# Finding the pressure that gives Ta2Co3Mo3 (Amm2) the wanted change in volume per atom

I am looking for the pressure at which the change in volume per atom of Ta2Co3Mo3 (Amm2) comes to −2.2 % (within 0.2 %), using PET-OMat-S in UPET 0.3.1. I can only run calculations at the following settings: 2.5, 5, 7.5 and 10 GPa.

At 2.5 GPa I get −1.2 %. Since the first value, taken at one end of the available settings, was too high, the remaining candidates all lie on a single side. Next comes 5 GPa, and it gives −2.2 %. This result lies within the tolerance, and I ended the search at this point.